### Biaxial strain in the (111) plane needed for the target density of CoSi (CsCl type)

Using PBE in the unnamed plane-wave code, we search for the biaxial strain in the (111) plane at which the density of CoSi (CsCl type) equals 6.68 g/cm³ within 0.01 g/cm³. Calculations can be run at 0, +1.2, +2.4 and +3.6 % and at no other settings.

We start at +1.2 % and obtain 6.60 g/cm³. The value so far is too low. Since stretching a crystal usually lowers its density, the next run used 0 %, which gave 6.68 g/cm³. That lies within tolerance of the target of 6.68 g/cm³. The search ends after two runs.